Matching a given substitution energy among chlorine-doped crystals that contain sulfur

Calculations with PBE+D3(BJ) in VASP are used to identify, among 11 chlorine-doped crystals that contain sulfur, a crystal with a substitution energy of 0.789 eV, within 0.080 eV. Candidates are taken one at a time.

The table below lists the distance to the site's neighbours of each candidate as obtained in earlier calculations.

| candidate | crystal structure | defect | mean distance to neighbours (Å) |
|---|---|---|---|
| Pt3Se5S | P3m1 | Cl-doped, cell of 36 atoms | 2.5885 |
| NbWS4 | P-6m2 | Cl-doped, cell of 24 atoms | 2.4824 |
| Zr2Pt3Se8S2 | P-3m1 | Cl-doped, cell of 45 atoms | 2.7199 |
| Al4Se3S | P3m1 | Cl-doped, cell of 32 atoms | 2.6075 |
| Sn2SeS3 | P2/m | Cl-doped, cell of 24 atoms | 2.7624 |
| ZrW3S8 | P-6m2 | Cl-doped, cell of 36 atoms | 2.5205 |
| Al4SeS3 | P3m1 | Cl-doped, cell of 32 atoms | 2.4947 |
| W2SeS3 | P-6m2 | Cl-doped, cell of 36 atoms | 2.5101 |
| HfTiSe3S | P3m1 | Cl-doped, cell of 24 atoms | 2.5591 |
| Ga2In2Se3S | P3m1 | Cl-doped, cell of 32 atoms | 2.6367 |
| ZrSnS4 | P-3m1 | Cl-doped, cell of 36 atoms | 2.7514 |

For chlorine-doped crystals that contain sulfur, a larger distance to the site's neighbours has in earlier results usually been accompanied by a lower substitution energy. The next candidate was selected accordingly. The first candidate is Cl-doped Al4SeS3, with a calculated substitution energy of 0.250 eV. The result lies below the target, so Cl-doped NbWS4, whose distance to the site's neighbours is smaller at 2.4824 Å, is calculated next. It yields 0.827 eV. Its value lies within the tolerance, and it is thus the crystal sought.